Question: at which pressure does the density of Si5Ge2 (Cm) reach 3.238 g/cm³, within 0.005 g/cm³? Calculations with MACE-MPA-0 in MACE answer it. Runs are possible only at 0, 1, 2 and 3 GPa.

We start at 0 GPa and get 3.202 g/cm³. With the value too low, the search turns to 2 GPa, because pressure raises the density. The run gives 3.278 g/cm³. The last two runs, joined by a straight line, point to about 0.9 GPa. The next run, at 1 GPa, the nearest available setting, gives 3.241 g/cm³. This lies within the tolerance, so the search ends after three runs.